Matching a wanted net spin moment per atom within a set of crystals that contain ruthenium

We now ask which of 15 crystals that contain ruthenium has a net spin moment per atom of 0.24 μB, within 0.04 μB. The net spin moment per atom is calculated with r2SCAN in the unnamed code, one candidate at a time. The crystal structures were not relaxed with the same method. That step had already been done with PBEsol.

Earlier calculations provide the density of states near the Fermi level of every candidate, which we collect here.

```
candidate,structure,DOS within 0.2 eV of the Fermi level (states/eV per atom)
Co8PdRu,P2/m,0.79
CuRu3,Cu3Au type,0.89
FeNi3PtRu3,P-4m2,1.02
Ni6PtRu,Pmm2,1.18
CoRu,R-3m,1.25
CoCu2Ru,P3m1,0.65
SrRuS3,Imma,0.49
BaCaRu2O6,P4/mmm,0.23
Sr2FeRuO6,P4/mmm,0.22
Al2RuBiO6,R3,0.38
SrCaRu2O6,I-42m,0.27
Sr2RuPbO6,P4/mmm,0.25
Co3Ru4,R-3m,1.16
SrRuO3,cubic perovskite,0.23
Ti4NiRu5,P4/mmm,0.47
```

Among crystals that contain ruthenium, a higher density of states near the Fermi level has mostly gone together with a larger net spin moment per atom in earlier results. This helps us decide which candidate to try next.

1. The first candidate is Al2RuBiO6, and its net spin moment per atom comes out as 0.10 μB.
2. That lies below the target, so we look for a higher density of states near the Fermi level. The choice is SrRuS3, whose density of states near the Fermi level is 0.49 states/eV per atom, and the result is 0.40 μB.
3. The last two results give a linear estimate. The target should lie at a density of states near the Fermi level of about 0.43 states/eV per atom. Among those left, Ti4NiRu5 is closest at 0.47 states/eV per atom. It yields 0.20 μB.

This crystal is the one we were looking for, so the search ends here.